Calculations with PBEsol in the unnamed plane-wave code are used to find, among 12 crystals that contain titanium, one whose maximum zone-centre phonon frequency without LO shift is 352.07 cm⁻¹ within 20.00 cm⁻¹. Candidates are taken one at a time. Previous calculations give the volume per atom for each of the candidates. These values are set out in the table that follows.

| candidate | structure | volume per atom (Å³) |
|---|---|---|
| Hf2TiVN4 | I4/mmm | 10.36 |
| ZrTi2WSi4 | I-4m2 | 16.46 |
| TiMoGe | P3m1 | 16.13 |
| HfTi2C3 | I4/mmm | 10.75 |
| Ti3Mo3C2N4 | P-3m1 | 9.95 |
| Ti2AlIr | P4/mmm | 15.15 |
| TiVC2 | R-3m | 9.26 |
| TiAl2Ru3 | P-3m1 | 13.50 |
| ZrTi2N3 | I4/mmm | 10.27 |
| Ti5Ru3 | P4/mmm | 14.59 |
| TiRh3 | Cu3Au type | 13.71 |
| Ti2AlMo | P4/mmm | 15.67 |

Earlier results for crystals that contain titanium show that those with a larger volume per atom mostly have a lower maximum zone-centre phonon frequency without LO shift. This trend, which holds for crystals that contain titanium, guides the choice of candidates.

The first candidate is TiVC2, with a maximum zone-centre phonon frequency without LO shift of 745.42 cm⁻¹.

The result is above the target, which points to a crystal with a larger volume per atom. Ti2AlIr, whose volume per atom is 15.15 Å³, gives 322.93 cm⁻¹.

The last two results, taken on a straight line, point to a volume per atom of about 14.74 Å³. Of those still untried, Ti5Ru3 (14.59 Å³) lies closest, and it gives 340.60 cm⁻¹.

This crystal matches the target within the tolerance and is the one sought.